Picking a crystal with a set maximum zone-centre phonon frequency without LO shift from crystals that contain tin

Here the task is to pick, out of 11 crystals that contain tin, one whose maximum zone-centre phonon frequency without LO shift is 938.54 cm⁻¹, within 30.00 cm⁻¹. Each candidate is run separately with PBEsol in VASP.

From earlier calculations, the mean nearest-neighbour distance of each candidate is already known:

| candidate | structure | mean nearest-neighbour distance (Å) |
|---|---|---|
| Zr3Sn | Pm-3n | 2.8670 |
| TiSn3O8 | I-42m | 1.9669 |
| Ag3Sn | I4/mmm | 2.9368 |
| MoSnPbO6 | P312 | 2.0114 |
| Ni2ReSn | Heusler | 2.6059 |
| MgSnB2O6 | R-3 | 1.5243 |
| Ag2PdSn | Heusler | 2.8233 |
| LiMgAgSn | F-43m | 2.8756 |
| Si3Sn | P-3m1 | 2.4150 |
| Si7SnC8 | R3m | 1.8925 |
| YAg2Sn | Heusler | 2.9912 |

Earlier results for crystals that contain tin show that those with a larger mean nearest-neighbour distance mostly have a lower maximum zone-centre phonon frequency without LO shift, which helps guide the choice.

1. For Ag3Sn, the first candidate, the calculation gives 150.11 cm⁻¹.
2. Too low. Moving to a smaller mean nearest-neighbour distance, the next candidate is TiSn3O8 at 1.9669 Å, giving 706.79 cm⁻¹.
3. Based on a straight line through the previous two results, a mean nearest-neighbour distance of about 1.5631 Å should do it. That makes MgSnB2O6 (1.5243 Å) the best choice left, and it gives 1228.54 cm⁻¹.
4. A straight line through the last two results puts the target at a mean nearest-neighbour distance of about 1.7703 Å. Of those left, Si7SnC8 comes nearest (1.8925 Å), and it gives 941.76 cm⁻¹.

This crystal matches 938.54 cm⁻¹ within tolerance, which ends the search.